# Choice of thickness of a film with (100) faces for a target band gap in GeO2 (rutile)

The thickness of a film with (100) faces at which the band gap of GeO2 (rutile) equals 2.05 eV, to within 0.03 eV, is found by calculations in GPAW with LDA. The crystal structures had been relaxed with r2SCAN beforehand. Admissible settings: 4.4, 6.6, 8.9 and 11.1 Å. No intermediate values can be computed.

Starting at 6.6 Å gives 2.38 eV. Too high. To find the direction, a second run follows at 11.1 Å, with the result 2.05 eV. The deviation from the target 2.05 eV is within the tolerance. The search ends here.